At which pressure does the elastic constant C12 of KF (rock salt) reach 22.6 GPa, to within 1.0 GPa? We answer this with PBEsol calculations in Quantum ESPRESSO. Keep in mind that runs can be done only at 0, 5, 10 and 15 GPa.

The search begins with a run at 0 GPa, which gives 15.1 GPa. Since the first run already used a setting at the edge of the range and gave too low a value, only one direction is left. The run with 5 GPa gives 22.8 GPa. That is close enough to the target of 22.6 GPa, and the search stops. Between the runs, exactly 22.6 GPa is reached at about 4.87 GPa, by interpolation.